The aim was to find, among 16 crystals that contain zirconium, one whose density is 6.37 g/cm³ to within 0.20 g/cm³, calculating candidates one after another with PBE+U in SIESTA. The mean atomic mass, already known for every candidate, is listed below.

\begin{tabular}{lrr}
\hline
candidate & structure & mean atomic mass (u) \\
\hline
PbZrO3 & P4mm & 69 \\
ZrTi3S5O3 & Amm2 & 37 \\
ZrSiO4 & F-43m & 31 \\
ZrSiO4 & Cmmm & 31 \\
Sr2ZrHfO6 & I4/m & 54 \\
ZrHf2TiO8 & P-42m & 52 \\
ZrNF & half-Heusler & 41 \\
ZrHfTiPb3O9 & P3m1 & 72 \\
ZrHf2TiS8 & I-4 & 63 \\
ZrHfO4 & I-4m2 & 56 \\
ZrTi2Pb3O9 & Cmm2 & 64 \\
ZrHfO4 & Pmmn & 56 \\
BaSrZr2O6 & Amm2 & 50 \\
SrCaZr2O6 & Imm2 & 41 \\
SrCaZr2O6 & P4/mmm & 41 \\
ZrTi3O8 & P3m1 & 30 \\
\hline
\end{tabular}

Among crystals that contain zirconium, a higher mean atomic mass has mostly gone with a higher density in earlier results, and this guides which candidate to try.

1. Starting with ZrSiO4 (Cmmm), we obtain 4.79 g/cm³.
2. The value is below the target, and the next candidate therefore has a higher mean atomic mass. For ZrNF, with 41 u, the result is 5.81 g/cm³.
3. A straight line through the last two results puts the target at a mean atomic mass of about 46 u. Of the remaining candidates, BaSrZr2O6 (50 u) comes nearest, and it gives 5.66 g/cm³.
4. Against the rule of thumb, BaSrZr2O6 took the value further from the target, which shows that the mean atomic mass alone does not decide the outcome. The search went on. Since the result is too low, we chose Sr2ZrHfO6, whose mean atomic mass is higher at 54 u, and obtained 6.36 g/cm³.

This lies within the tolerance around the target of 6.37 g/cm³, so this crystal is the one sought, found after four runs.